The question is which of 11 crystals of two elements has a volume per atom of 19.0 Å³, within 0.4 Å³. The volume per atom is calculated with PBE in VASP, one candidate at a time.

Each candidate's mean atomic mass, which is known in advance, appears in the following table.

```
candidate  structure  mean atomic mass (u)
PdBi       rock salt                   158
Ho4S            R-3m                   138
WBi        CsCl type                   196
NaCu          P4/mmm                    43
GaS3        P6_3/mmc                    41
B5As2           R-3m                    29
NaP2          I4/mmm                    28
Si4N          P6/mmm                    25
In3H2          P-3m1                    69
V3H2           P-3m1                    31
TiSi6         P6/mmm                    31
```

In earlier results for crystals of two elements, the mean atomic mass and the volume per atom mostly rise together, and this relation guided which candidate came next.

1. Starting with B5As2, the calculation gives a volume per atom of 12.8 Å³.
2. Too low a value calls for a higher mean atomic mass, so Ho4S, with 138 u, follows and gives 27.9 Å³.
3. Drawing a straight line through the last two points suggests a mean atomic mass of roughly 74 u, and In3H2, at 69 u, is the closest candidate left. Its value is 18.9 Å³.

Its result meets the target of 19.0 Å³ within the tolerance, which identifies it as the crystal sought.